PET-OMAD-S+D3(BJ) calculations in UPET 0.3.1 are used to find the biaxial strain in the (0001) plane at which the lattice thermal conductivity at 300 K of GeSiC2 (R3m) equals 141 W/(m K) to within 3 W/(m K). Runs are available at 0, +1, +2 and +3 % and at no other settings.

The first run, at 0 %, gives 193 W/(m K). With the first run at a limit of the range and its value too high, the remaining choices all lie on one side. The run at +1 % yields 172 W/(m K). The last step went the right way but not far enough, so the next run is at +2 %, further on. It gives 153 W/(m K). At +3 %, the available setting closest to the linear estimate of +2.6 % from the last two runs, the result is 139 W/(m K). With this result inside the tolerance, we stop after four runs.